A series of PET-OMat-S calculations with UPET 0.3.1 was used to identify the pressure at which the minimum optical phonon frequency of InFeCo2 (Heusler) comes to 177.8 cm⁻¹, within 1.0 cm⁻¹. Calculations are available only at the following settings: 0, 3, 6 and 9 GPa.

An initial calculation at 6 GPa yields 185.7 cm⁻¹. This is too high, and since the direction of change is not yet known, a second run was made at 0 GPa. It gives 169.0 cm⁻¹. Drawing a straight line through the two most recent runs gives an estimate of about 3.2 GPa. The nearest setting available is 3 GPa, which yields 177.7 cm⁻¹. The result is within the tolerance, so no further runs were required.